Which of 9 crystals of space group P-42m has a density of 3.994 g/cm³, to within 0.200 g/cm³? I answer it with r2SCAN in the unnamed code, one candidate after another.

The table below lists the mean atomic mass of each candidate, which is already known.

```json
[
  {"candidate": "InAuO", "mean atomic mass (u)": 109.3},
  {"candidate": "Si6GeSn", "mean atomic mass (u)": 45.0},
  {"candidate": "Ta2SiGe4Pb", "mean atomic mass (u)": 111.0},
  {"candidate": "CaAl2Te4", "mean atomic mass (u)": 86.3},
  {"candidate": "Si6SnC", "mean atomic mass (u)": 37.4},
  {"candidate": "Na2CuAgI4", "mean atomic mass (u)": 90.6},
  {"candidate": "GeSnC6", "mean atomic mass (u)": 32.9},
  {"candidate": "Li6WSiS8", "mean atomic mass (u)": 31.9},
  {"candidate": "NaLuRhSb", "mean atomic mass (u)": 105.7}
]
```

I let earlier results for crystals of space group P-42m guide the choice. In those, the density is mostly higher where the mean atomic mass is higher.

My first calculation is for Li6WSiS8 and gives 1.987 g/cm³.

That is too low, so I take a crystal with a higher mean atomic mass next: Si6GeSn, whose mean atomic mass is 45.0 u. It gives 3.385 g/cm³.

The value is too low. Next is CaAl2Te4, with a higher mean atomic mass of 86.3 u, and it gives 3.884 g/cm³.

This meets the target 3.994 g/cm³ within the tolerance, and the search ends with this crystal.